## Reaching a set mean nearest-neighbour distance in GaIn3P4 (R3m) by adjusting the strain along [0001] under uniaxial stress

Which strain along [0001] under uniaxial stress brings the mean nearest-neighbour distance of GaIn3P4 (R3m) to 2.5174 Å, give or take 0.0010 Å? The answer comes from GFN1-xTB calculations in tblite. At present, the runs are limited to -1.5, 0, +1.5 and +3 %.

First, at −1.5 %: 2.5092 Å. It is known that stretching a crystal usually moves its atoms apart. With the current value too low, the next setting is 0 %, and it gives 2.5168 Å. That result is close enough to 2.5174 Å, and the search stops after two runs.